A target change in volume per atom among point defects in crystals that contain arsenic

Among 11 point defects in crystals that contain arsenic, we search for one with a change in volume per atom of 1.34 % within 0.10 %. Candidates are computed one by one using PBEsol in the unnamed code.

For each candidate, the distance to the site's neighbours from earlier calculations is shown below.

```json
[
  {"candidate": "OsAs2", "crystal structure": "Pnnm", "defect": "C-doped, cell of 24 atoms", "mean distance to neighbours (Å)": 2.32},
  {"candidate": "GaAs", "crystal structure": "wurtzite", "defect": "Bi-doped, cell of 48 atoms", "mean distance to neighbours (Å)": 2.65},
  {"candidate": "HfTiGa2As2", "crystal structure": "C2", "defect": "Nb-doped, cell of 36 atoms", "mean distance to neighbours (Å)": 2.83},
  {"candidate": "CdAs2", "crystal structure": "I4_122", "defect": "Au-doped, cell of 24 atoms", "mean distance to neighbours (Å)": 2.65},
  {"candidate": "InAs", "crystal structure": "zinc blende", "defect": "Re-doped, cell of 32 atoms", "mean distance to neighbours (Å)": 2.38},
  {"candidate": "GaInAsP", "crystal structure": "Cm", "defect": "12.5% Hf", "mean distance to neighbours (Å)": 2.56},
  {"candidate": "Ag3AsS4", "crystal structure": "Pmn2_1", "defect": "Te-doped, cell of 32 atoms", "mean distance to neighbours (Å)": 2.70},
  {"candidate": "Ga5InBAs7", "crystal structure": "R3m", "defect": "5% Be", "mean distance to neighbours (Å)": 2.27},
  {"candidate": "TiAs", "crystal structure": "NiAs type", "defect": "Fe-doped, −0.8% biaxial strain in the (0001) plane, cell of 36 atoms", "mean distance to neighbours (Å)": 2.49},
  {"candidate": "GaAlAs2", "crystal structure": "R3m", "defect": "Ni-doped, cell of 28 atoms", "mean distance to neighbours (Å)": 2.31},
  {"candidate": "GaInAs2", "crystal structure": "R3m", "defect": "Si-doped, cell of 28 atoms", "mean distance to neighbours (Å)": 2.43}
]
```

For point defects in crystals that contain arsenic, earlier results show that a larger distance to the site's neighbours mostly goes with a larger change in volume per atom. This trend guides the choice of the next candidate. First in line is GaInAsP with 12.5% Hf, with a change in volume per atom of 0.18 %. Since the value is too low, Te-doped Ag3AsS4 is tried next, having a larger distance to the site's neighbours of 2.70 Å. It yields 1.30 %. Since this agrees with the target of 1.34 %, the search ends with this crystal.